# Biaxial strain in the (001) plane required for a target Fermi velocity in HfN (rock salt)

At which biaxial strain in the (001) plane does the Fermi velocity of HfN (rock salt) come to 11.04 ×10⁵ m/s, within 0.01 ×10⁵ m/s? Calculations with PBEsol in VASP answer this. Calculations can be run only at the following settings: -1.5, -1, -0.5 and 0 %.

The search begins at 0 %. The result is 10.95 ×10⁵ m/s. The starting setting sat at the edge of what is available, and the value it produced is too low. That leaves only settings on one side. Running −1 % next gives 11.04 ×10⁵ m/s. With this result inside the tolerance, the search for 11.04 ×10⁵ m/s is complete after two runs.